We look for the strain along [110] under uniaxial stress that brings the mean nearest-neighbour distance of Ge (diamond) to 2.4940 Å, within 0.0020 Å, using PBE calculations in CP2K 2026.2. We can compute the crystal only at -3.6, -2.4, -1.2 and 0 %.

Starting at 0 %, we get 2.5045 Å. The current value is too high. It is known that stretching a crystal usually moves its atoms apart, so the search shifts to -1.2 % and finds 2.4936 Å. That meets the target of 2.4940 Å within the tolerance, so no further runs are needed.